Which biaxial strain in the (010) plane brings the mean nearest-neighbour distance of SrCaTi2O6 (Cmcm) to 2.0505 Å, give or take 0.0008 Å? The answer comes from PBEsol calculations in VASP. The data set covers -2.25, -1.5, -0.75 and 0 % and no intermediate settings.

Starting at 0 % gives a value of 2.0583 Å. It is known that stretching a crystal usually moves its atoms apart. With the current value too high, the next setting is -0.75 %, and it gives 2.0559 Å.

The last two runs, joined by a straight line, point to about -2.44 %. The nearest setting available is -2.25 %, and it gives 2.0433 Å. A linear estimate from the previous two runs gives about -1.39 %. Next comes -1.5 %, the nearest available setting, with 2.0501 Å. Since this lies within the tolerance of the target, no further runs are needed.

For reference, the runs described above appear in the following table in the sequence in which they were performed.

| strain (%) | mean nearest-neighbour distance (Å) |
|---|---|
| 0 | 2.0583 |
| -0.75 | 2.0559 |
| -2.25 | 2.0433 |
| -1.5 | 2.0501 |